Searching over the biaxial strain in the (0001) plane for a wanted mean nearest-neighbour distance in NbVCN (P3m1)

The question is at what biaxial strain in the (0001) plane the mean nearest-neighbour distance of NbVCN (P3m1) equals 2.0727 Å, give or take 0.0030 Å. Each run is a PBEsol calculation in Quantum ESPRESSO. Calculations can be done at -3, -1.5, 0, +1.5 and +3 % and at no other setting.

At 0 %, the result is 2.1015 Å. The value so far is too high. Since stretching a crystal usually moves its atoms apart, the next setting to try is -3 %. It gives 2.0718 Å. Good enough. The search is finished.